At which biaxial strain in the plane normal to [001] does the shortest interatomic distance of WSe2 (rutile) reach 2.48 Å, within 0.01 Å? We answer this with r2SCAN calculations in the unnamed plane-wave code. The setting can take the values -1.97, -0.72, 0 and +4.73 %, and runs at intermediate settings are not possible.

A first run at 0 % yields 2.50 Å. The current result is too high, and stretching a crystal usually moves its atoms apart. The search accordingly continues with −1.97 % and obtains 2.46 Å.

A linear estimate from the last two runs puts the target near −0.99 %. We run at −0.72 %, the closest available setting, and obtain 2.48 Å. That meets the target of 2.48 Å within the tolerance. The search ends after three runs.